For Sr2TaRuO6 (P4/mmm), the aim is a volume per atom of 12.636 Å³ within 0.020 Å³, reached by varying the biaxial strain in the (001) plane. The runs use r2SCAN in VASP. Runs can be carried out at -0.8, 0, +0.8 and +1.6 %, and at no other setting.

The opening run is made at +0.8 % and gives 12.957 Å³.

It is known that stretching a crystal usually gives it more volume. As the result so far is too high, the search moves to -0.8 %, where the value is 12.635 Å³.

This is within the tolerance, and the search ends after two runs.

Between the calculated points, the exact target of 12.636 Å³ corresponds to roughly -0.795 %.